Task: find the pressure at which the band gap of NaLaZr2O6 (P4/mmm) reaches 3.098 eV, within 0.009 eV. We answer this with LDA calculations in VASP. We did not relax the structures with the same method. The relaxation was done before, with PBE. Pick the setting from this list: 0, 4, 8, 12 and 16 GPa. Other values cannot be run.

The search starts at 8 GPa, with a result of 3.146 eV. Too high. With only one run, the direction is unknown. So we try 4 GPa next and get 3.100 eV. The result at 4 GPa is 3.100 eV. This is close enough to 3.098 eV, so we stop here.